The share of N replaced by P is sought at which the density of AlGa2N3 (I-4m2) comes to 5.105 g/cm³, to within 0.070 g/cm³. Runs use PET-OMAD-S+D3(BJ) with UPET. Calculations are available only at 0, 16.7, 50, 83.3 and 100 %.

A first calculation at 50 % yields 4.416 g/cm³. Below target, direction unknown: a run at 16.7 % gives 4.940 g/cm³. A linear estimate through the last two points gives about 6 %, so the next run is at 0 %. It yields 5.299 g/cm³. No available setting meets the target. The neighbouring settings 0 % and 16.7 % bracket 5.105 g/cm³, yet both results fall outside the tolerance. Setting 16.7 % comes closest with 4.940 g/cm³, and linear interpolation places the target near 9 %.